## Strain along [110] under uniaxial stress and the volume per atom of KTaO3 (cubic perovskite)

Using VASP with PBEsol, runs for KTaO3 (cubic perovskite) at different values of strain along [110] under uniaxial stress are made until the volume per atom comes within 0.02 Å³ of 12.84 Å³. Only -1.5, 0, +1.5 and +3 % are available as settings for the runs.

At 0 %, the first calculation returns 12.71 Å³.

With the value too low and the fact that stretching a crystal usually gives it more volume, +1.5 % is the next setting to run. It yields 12.80 Å³.

Right direction, too short a step. Moving on to +3 % gives 12.89 Å³.

Between the neighbouring settings +1.5 % and +3 % the result passes 12.84 Å³, but neither run lands within tolerance. Best available is +1.5 % (12.80 Å³). Interpolating linearly gives about +2.2 %.